Here 11 films that contain silicon are searched for a work function of 3.052 eV, within 0.080 eV. PBEsol runs in VASP take them one after another.

Earlier calculations give the mean nearest-neighbour distance of each candidate:

<table>
<tr><th>candidate</th><th>crystal structure</th><th>film</th><th>mean nearest-neighbour distance (Å)</th></tr>
<tr><td>Co2NiSi6(100)</td><td>I4/mmm</td><td>7.5 Å</td><td>2.29</td></tr>
<tr><td>BaMgSi(100)</td><td>P4/nmm</td><td>11.5 Å</td><td>2.93</td></tr>
<tr><td>NiPdSi2(110)</td><td>Pmc2_1</td><td>8.8 Å</td><td>2.30</td></tr>
<tr><td>Ti4Si3C(100)</td><td>–</td><td>13 Å, C at the surface</td><td>2.29</td></tr>
<tr><td>AlNi2Pt2Si3(010)</td><td>–</td><td>11 Å, Al at the surface</td><td>2.34</td></tr>
<tr><td>SrSi2(100)</td><td>I4_1/amd</td><td>4.4 Å</td><td>2.56</td></tr>
<tr><td>Pa3Si2C4(001)</td><td>–</td><td>9 Å, Si at the surface</td><td>1.92</td></tr>
<tr><td>TiTaMoSi2Ge(100)</td><td>–</td><td>8 Å, Ti at the surface</td><td>2.61</td></tr>
<tr><td>W3Si4Ge2(001)</td><td>C2/m</td><td>9.0 Å</td><td>2.54</td></tr>
<tr><td>YRh2Si2(100)</td><td>I4/mmm</td><td>4.0 Å</td><td>2.43</td></tr>
<tr><td>ZrSi(010)</td><td>Cmcm</td><td>9.9 Å</td><td>2.64</td></tr>
</table>

For films that contain silicon, a larger mean nearest-neighbour distance has mostly come with a smaller work function in earlier results, and the choice uses this. The first candidate is Pa3Si2C4(001). Its work function comes out as 5.043 eV. Above target, so W3Si4Ge2(001) is chosen for its larger mean nearest-neighbour distance of 2.54 Å. It yields 4.196 eV. The last result is above the target, so the search moves to a larger mean nearest-neighbour distance. ZrSi(010), with 2.64 Å, gives 3.257 eV. Too high. A crystal with a larger mean nearest-neighbour distance comes next: BaMgSi(100), at 2.93 Å. It gives 3.002 eV. That matches 3.052 eV within the tolerance, so this is the crystal.